Which of 14 crystals that contain germanium has a maximum zone-centre phonon frequency without LO shift of 594.79 cm⁻¹ within 20.00 cm⁻¹? Candidates calculated in turn with rev-vdW-DF2 using VASP. Candidates with their mean nearest-neighbour distance, as calculated before:

| candidate | structure | mean nearest-neighbour distance (Å) |
|---|---|---|
| BaGe2 | CdI2 type | 2.85 |
| Ge2O3 | Cmcm | 1.96 |
| GeSnS2 | P4/nmm | 2.65 |
| Ge2SeS | R-3m | 2.74 |
| GeO2 | rutile | 1.91 |
| GeS | P6_3mc | 2.48 |
| WGeO4 | P4/mmm | 2.11 |
| Ga2Ge2O5 | P-3m1 | 2.13 |
| GePbC2 | P-6m2 | 2.04 |
| La2GeCl2 | R-3m | 2.97 |
| Re3Ge | Pm-3n | 2.53 |
| PtGeO2 | P4mm | 2.08 |
| GePbBr6 | P312 | 2.59 |
| GeSe2 | CdI2 type | 2.59 |

Previous results for crystals that contain germanium: larger mean nearest-neighbour distance, mostly lower maximum zone-centre phonon frequency without LO shift. Used to order the candidates. The first candidate, La2GeCl2, gives 201.01 cm⁻¹. To bring the result up, GeS is calculated next, with a smaller mean nearest-neighbour distance of 2.48 Å. It gives 330.27 cm⁻¹. This is too low, so the next candidate has a smaller mean nearest-neighbour distance: PtGeO2, with 2.08 Å. It gives 598.63 cm⁻¹. Accepted as the crystal looked for. Total: three runs.